**Target density in crystals that contain lithium**

The density of 14 crystals that contain lithium is calculated one by one with PBE (VASP 6.6.1) until one reaches 15.139 g/cm³ within 0.500 g/cm³. Listed below: candidates and mean atomic mass (known beforehand).

```
candidate            mean atomic mass (u)
Li2AgF3 (P6_3/mcm)                     30
Li2AlTl (Heusler)                      61
Li2InTl (F-43m)                        83
CaLi2PbO4 (I-42m)                      41
Li4Cd2SiGeO8 (C2)                      30
Li2PtH2 (I4/mmm)                       42
LiAu3 (Cu3Au type)                    149
Na2Li2TeSe3 (P3m1)                     53
Li3CuF6 (P2_1/c)                       20
LiMg (CsCl type)                       16
Li2TaNbO6 (P4/m)                       38
LiMgCdPd (F-43m)                       63
LiAu3 (I4/mmm)                        149
Li4ZnCd3As4 (P-43m)                    61
```

Guide for the search: in earlier results for crystals that contain lithium, density mostly rises with mean atomic mass, a higher mean atomic mass going with a higher density.

Began with LiMg, which gives 1.287 g/cm³. This is too low, so the next candidate has a higher mean atomic mass: LiAu3 (Cu3Au type), with 149 u. It gives 14.875 g/cm³. Accepted as the crystal looked for. Total: two runs.